The goal here is to find, among 12 crystals that contain scandium, a crystal with a band gap of 3.10 eV, within 0.10 eV. Each candidate is calculated separately with PBE in CP2K 2026.2. The structures used here come from an earlier relaxation with PBEsol, not with the method of the present calculations. The following table shows the known mean atomic mass of each candidate.

| candidate | structure | mean atomic mass (u) |
|---|---|---|
| ScAgS2 | R3m | 54.24 |
| ScGa3O6 | R-3 | 35.01 |
| Lu2Sc3N5 | Immm | 55.48 |
| Ca2ScAsO6 | I4/m | 29.60 |
| ScGa2InO6 | P-3m1 | 39.52 |
| Sc3GaO6 | R3 | 30.06 |
| La3ScO6 | P3m1 | 55.77 |
| CaScSi | P4/nmm | 37.71 |
| Sc2Al4GaInO12 | P1 | 28.72 |
| Sc2PtSnO6 | P-6m2 | 49.97 |
| LaScNb2O8 | I-4 | 41.47 |
| Sc2NiBiO6 | R3 | 45.36 |

In earlier results for crystals that contain scandium, the mean atomic mass and the band gap mostly move in opposite directions, so a higher mean atomic mass points to a smaller band gap. This guides the choice. We begin with Sc2Al4GaInO12. Its band gap comes out as 3.58 eV. Too high. The next choice is Ca2ScAsO6, with a higher mean atomic mass of 29.60 u, and it yields 3.15 eV. This result meets the tolerance, so this crystal is the one we wanted.